### Maximum zone-centre phonon frequency without LO shift among crystals of three elements

Which of these 16 crystals of three elements has a maximum zone-centre phonon frequency without LO shift of 325 cm⁻¹, within 30 cm⁻¹? Each candidate is calculated in turn, with PET-OMat-S in UPET 0.3.1. We start from known values. Earlier calculations give the following mean nearest-neighbour distance for the candidates:

| candidate | structure | mean nearest-neighbour distance (Å) |
|---|---|---|
| VInC2 | P6_3mc | 1.962 |
| SrCa2As2 | P-3m1 | 3.008 |
| TiAlCu | P3m1 | 2.684 |
| ZrHf7Si8 | Cmmm | 2.707 |
| VW2Si6 | Immm | 2.585 |
| Ta3SbO10 | Amm2 | 1.890 |
| Zn5FeTe6 | P3m1 | 2.673 |
| In5As2P3 | I-4m2 | 2.608 |
| LuGa3Te4 | I422 | 2.943 |
| Al3Cu2Ir | Fmm2 | 2.438 |
| Mg4GeBr4 | P-43m | 2.771 |
| NaGdO2 | I4_1/amd | 2.342 |
| Y5GaN6 | P-6m2 | 2.278 |
| Ni2WSb | Heusler | 2.660 |
| Cr6GaPb | Pm-3 | 2.224 |
| GaBO3 | R-3c | 1.514 |

Among crystals of three elements, earlier results link the two properties. When the mean nearest-neighbour distance is larger, the maximum zone-centre phonon frequency without LO shift is mostly lower. The choice follows this.

Y5GaN6 is calculated first. It gives 691 cm⁻¹. The last result is too high. So a crystal with a larger mean nearest-neighbour distance is next: ZrHf7Si8, with 2.707 Å. It gives 342 cm⁻¹. The tolerance is met, so this is the crystal we wanted.